Which of 17 films that contain antimony has a surface energy of 0.591 J/m², within 0.010 J/m²? The surface energy is calculated with PBE in VASP, one candidate at a time. The table lists the mean nearest-neighbour distance of each candidate, taken from earlier calculations.

| candidate | crystal structure | film | mean nearest-neighbour distance (Å) |
|---|---|---|---|
| NiPdBiSb(11-20) | P3m1 | 4.1 Å | 2.547 |
| Al4GaSb5(11-20) | R3m | 8.8 Å | 2.684 |
| GaSb(100) | I-4m2 | 11.1 Å | 2.898 |
| Cd2AgAuSb2(11-20) | R3m | 4.7 Å | 2.781 |
| GaInSbP(11-20) | R3m | 6.4 Å | 2.537 |
| AlIn2SbP2(010) | Imm2 | 6.4 Å | 2.557 |
| CdSb2(100) | Pna2_1 | 17.0 Å | 2.834 |
| AlGa2Sb2As(100) | Imm2 | 6.4 Å | 2.590 |
| InAuSb2(11-20) | R3m | 4.5 Å | 2.686 |
| In2SbAs(11-20) | P3m1 | 9.0 Å | 2.706 |
| Sb4Te3S3(010) | C2/m | 6.1 Å | 2.608 |
| Ga3SbAs2(010) | Imm2 | 12.5 Å | 2.520 |
| In3SbP2(11-20) | P3m1 | 6.6 Å | 2.616 |
| Ru2Sb2TeS(001) | P2_1 | 12.0 Å | 2.466 |
| Al2GaSbAs2(11-20) | P3m1 | 6.3 Å | 2.513 |
| GaAlSb2(11-20) | R3m | 8.8 Å | 2.682 |
| In3SbAsP(11-20) | P3m1 | 8.9 Å | 2.648 |

Earlier results for films that contain antimony show that those with a larger mean nearest-neighbour distance mostly have a lower surface energy. This guides the choice.

The search starts with Ga3SbAs2(010), which gives 0.563 J/m². The value lies below the target. Next comes Al2GaSbAs2(11-20), which has a smaller mean nearest-neighbour distance, namely 2.513 Å, and gives 0.586 J/m². This crystal is the one sought, and the search ends.